## Finding a target electron affinity among films with (001) faces that contain selenium

Goal: an electron affinity of 3.560 eV, to within 0.080 eV. The candidates are 15 films with (001) faces that contain selenium. HSE06@PBE calculations in GPAW 26.7.0 are run for one at a time. The geometry was not relaxed here. That step used PBE beforehand. We start from earlier calculations. They give the following band gap for the candidates.

```
candidate        crystal structure                     film  band gap (eV)
BaAg2SnSe4(001)               I222                   12.9 Å            1.4
KSeClO3(001)                     –   7 Å, Se at the surface            2.3
K2Au2GeSe4(001)               Fddd                   11.8 Å            2.3
Hf5Se2O8(001)                    –  13 Å, Se at the surface            3.4
Mg2TeSe(001)                     –  12 Å, Se at the surface            1.7
CaSe(001)                rock salt                   14.9 Å            3.3
CsBSe3(001)                 P2_1/c                    6.1 Å            2.5
BiSeCl(001)                   Pnma                   11.7 Å            2.3
NaBiSe2(001)                 Fd-3m                   12.1 Å            2.1
SnSe2(001)                   Fd-3m                    5.5 Å            1.4
PbSeO3(001)                 P2_1/m                   12.8 Å            4.5
PbSe(001)                rock salt                    9.3 Å            1.2
KNaSe(001)                    Pnma                    8.8 Å            2.6
ZrGeSeO3(001)                    –  11 Å, Se at the surface            1.2
Zr5Se2O8(001)                    –  14 Å, Se at the surface            3.0
```

The choice is guided by earlier results. In films with (001) faces that contain selenium, a larger band gap mostly comes with a smaller electron affinity.

We start with BaAg2SnSe4(001). The result is 4.045 eV. Too high. We move to a larger band gap and pick Mg2TeSe(001) (1.7 eV). The result is 3.532 eV. Close enough. This is the crystal with a result near 3.560 eV, and no more candidates are needed.